### Finding the biaxial strain in the (010) plane that gives SnSe (Cmcm) a prescribed mean nearest-neighbour distance

At what biaxial strain in the (010) plane does the mean nearest-neighbour distance of SnSe (Cmcm) come to 2.7349 Å? A result within 0.0010 Å is accepted, and each run is made with rev-vdW-DF2 in VASP 6.6.1. Calculations can be carried out at the following settings only: -0.8, 0, +0.8 and +1.6 %.

The first run, at 0 %, gives 2.7410 Å. A value above the target is obtained, and a second point is needed to see the trend. At +1.6 %, the result is 2.7287 Å. From a linear estimate based on the last two results, the target should be reached near +0.79 %. The run is therefore made at +0.8 %, the closest setting available, and 2.7346 Å is obtained. This is within the tolerance, and the search is ended.